Selection from crystals of space group Cm by band gap

The aim was to find which of 13 crystals of space group Cm had a band gap of 0.286 eV, within 0.070 eV. The band gap was calculated for one candidate at a time with PBE+D3 in CP2K 2026.2. The candidates, with their mean atomic mass as already known:

| candidate | mean atomic mass (u) |
|---|---|
| GaInO3 | 46.5 |
| GeSn3C2 | 75.5 |
| Bi6Te4Se3S2 | 137.7 |
| Sb4Te3Se2S | 106.0 |
| Bi3SbTe3S3 | 122.8 |
| Ga6Sb5N | 86.8 |
| BiSbSe3 | 113.5 |
| AlGa2InS6 | 47.4 |
| SiGe7 | 67.1 |
| BaSr3Hg2Bi4 | 163.7 |
| Al2InN3 | 35.1 |
| MgZn2Cd3O6 | 49.0 |
| MgZnO2 | 30.4 |

The choice was guided by earlier results for crystals of space group Cm, in which a higher mean atomic mass mostly went with a smaller band gap.

The search began with GeSn3C2, which gave 0.000 eV.

The value was below the target. A lower mean atomic mass was needed, and AlGa2InS6, at 47.4 u, gave 1.001 eV.

From the last two results, a linear estimate placed the target near a mean atomic mass of 67.5 u. The candidate closest to this, SiGe7 with 67.1 u, gave 0.000 eV.

By a straight line through the last two points, the target lay at a mean atomic mass of about 61.5 u. Among the remaining candidates MgZn2Cd3O6 was nearest (49.0 u) and gave 0.327 eV.

This one fell within the tolerance and was taken as the result of the search for 0.286 eV.